This search runs through 12 crystals of space group Pm one by one. It stops at a band gap of 2.602 eV, within 0.100 eV. All calculations use HSE06 in VASP. All crystal structures come from an earlier relaxation with PBE. Each candidate's mean atomic mass is listed below. No calculation is needed for it.

| candidate | mean atomic mass (u) |
|---|---|
| Li2Sb2Se3S | 66 |
| Zn6Al3GaO12 | 33 |
| TiNb2WO8 | 45 |
| HfSiGe3SnN8 | 47 |
| Al12Sb2As9P | 53 |
| Ge3SnTe2Se2 | 94 |
| In8As7P | 92 |
| Ga8As7P | 70 |
| MgZn7O8 | 38 |
| Al8As7P | 48 |
| Y4Sc2GaInN8 | 46 |
| Al2BAsN4 | 24 |

Earlier results cover crystals of space group Pm. In these, the band gap is mostly smaller where the mean atomic mass is higher. The search uses this as a guide.

The first candidate is TiNb2WO8. Its band gap comes out at 0.000 eV. Too low. Zn6Al3GaO12, with a lower mean atomic mass of 33 u, comes next. It yields 3.170 eV. By a linear estimate, the target lies near a mean atomic mass of 35 u. The next candidate is MgZn7O8 (38 u), the closest left. It gives 2.655 eV. This is the crystal sought. The search ends.